The task is to find the biaxial strain in the (11-20) plane at which the density of GaInN2 (P3m1) reaches 6.227 g/cm³, within 0.020 g/cm³. Calculations with PBE in VASP answer this. Calculations are available only at -3, -1.5, 0, +1.5 and +3 %.

At 0 %, the first run gives 6.346 g/cm³. A result that is too high calls for a change of setting. The change is chosen because stretching a crystal usually lowers its density. +1.5 % is taken next. It yields 6.223 g/cm³. The tolerance is met. The search took two runs in total.